The question was at which isotropic strain BeSe (zinc blende) would have a band gap of 2.54 eV, to within 0.02 eV. Calculations with PBE in the unnamed plane-wave code were used to answer it. For this question, the available settings were -3, -2.5, -2, -1.5, -0.5, 0, +0.5, +1, +1.5, +2, +2.5 and +3 %, and each run used one of these values.

The first run, at +2 %, gave 2.79 eV. The value was above the target. Since one run could not show the direction, a second run was made at -0.5 %, which gave 2.64 eV. A straight line through the last two runs reached the target at about -2.17 %. The nearest available setting was -2 %, which gave 2.54 eV. This met the target of 2.54 eV within the tolerance, so the search was complete.